Finding the biaxial strain in the (001) plane that gives Sr2TaFeO6 (P4/mmm) the density we want

We run VASP with r2SCAN on Sr2TaFeO6 (P4/mmm) and change the biaxial strain in the (001) plane until the density lands on 6.642 g/cm³, within 0.010 g/cm³. Here the calculations cover 0, +1, +2 and +3 % and no other settings.

At +1 %, our first calculation gives 6.555 g/cm³.

Right now we are too low. Here the physics helps: stretching a crystal usually lowers its density. That points us to 0 %, which gives 6.638 g/cm³. Close enough: the result sits within the tolerance, so the search ends here.